# Which pressure gives TiSi4C5 (R3m) the wanted density

At which pressure does the density of TiSi4C5 (R3m) reach 3.277 g/cm³, within 0.005 g/cm³? We answer this with GFN1-xTB calculations in tblite. The available runs cover 0, 2, 4 and 6 GPa and no other settings.

We start at 6 GPa and obtain 3.341 g/cm³. The current result is too high, and pressure raises the density. The next run therefore uses 4 GPa and yields 3.310 g/cm³. A straight line through the last two runs reaches the target at about 1.9 GPa. The nearest available setting is 2 GPa, which gives 3.278 g/cm³. The target of 3.277 g/cm³ is met within the tolerance, so no further run is needed.